## Adjustment of the in-plane stress of ZrHf2Se2S4 (P3m1) through the biaxial strain in the (0001) plane

Runs at different values of the biaxial strain in the (0001) plane were performed with PBE+D3(BJ) in GPAW 26.7.0 in order to bring the in-plane stress of ZrHf2Se2S4 (P3m1) to -1.74 GPa, within 0.20 GPa. Runs can be carried out at -1, -0.5, +0.5 and +1 % and at no other settings.

The search is started at -0.5 %, which yields -0.80 GPa.

It is known that more stretching needs more tensile stress. With the value so far too high, -1 % was therefore calculated next, giving -1.63 GPa. Since the deviation from -1.74 GPa is within the tolerance, this setting was accepted and the search was terminated after two runs.